**SiC (zinc blende): matching a target band gap by varying the thickness of a hydrogen-capped film with (110) faces**

The task was to set the thickness of a hydrogen-capped film with (110) faces so that SiC (zinc blende) had a band gap of 2.594 eV, within 0.040 eV. Calculations with HSE06@PBE in GPAW answered it. We did not relax the structures here. That had been done earlier with PBE. The answer had to come from runs at 6.2, 9.3, 12.4 and 15.5 Å. Those were the only settings allowed.

We started at 6.2 Å. The result was 3.446 eV. The first run had used the setting at one end of the range. Its result was too high. Only settings on one side were left. The next was 12.4 Å. It gave 2.756 eV. The direction was right and the step too short. So we tried 15.5 Å, further on. The value was 2.616 eV. That met the tolerance. The search was over after three runs.